For NbNiS4 (P-6m2), the density should reach 4.303 g/cm³, within 0.010 g/cm³. The task is to find the biaxial strain in the (0001) plane at which this happens. Each run is a PBE+D3(BJ) calculation in VASP. Results can be computed for -1.2, 0, +1.2 and +2.4 %, but not for any other setting.

A first run is made at 0 %. It gives 4.398 g/cm³. So far the result is too high. Since stretching a crystal usually lowers its density, the next setting should be +2.4 %. The run with +2.4 % gives 4.210 g/cm³. A straight line through the last two runs reaches the target at about +1.2 %. The nearest available setting is +1.2 %. It gives 4.303 g/cm³. The target of 4.303 g/cm³ is met within the tolerance. The search took three runs.

Here are all the runs in the order they were carried out.

<table>
<tr><th>strain (%)</th><th>density (g/cm³)</th></tr>
<tr><td>0</td><td>4.398</td></tr>
<tr><td>2.4</td><td>4.210</td></tr>
<tr><td>1.2</td><td>4.303</td></tr>
</table>